Here we search for the pressure that gives Mg2GeSnO6 (R3) a lattice parameter a of 5.0980 Å, to within 0.0030 Å. The calculations are done with PBEsol, using the unnamed plane-wave code. To answer this, we work with a short list of settings: 0, 2, 4 and 8 GPa. No other settings can be used for the runs.

As a starting point we choose 2 GPa, and the calculation gives 5.1142 Å. Let us use what we know from physics. The current value is too high, and pressure usually shortens the lattice parameters. That points us toward 4 GPa, and the calculation gives 5.0982 Å. Because this is within the tolerance, the search is finished after two runs.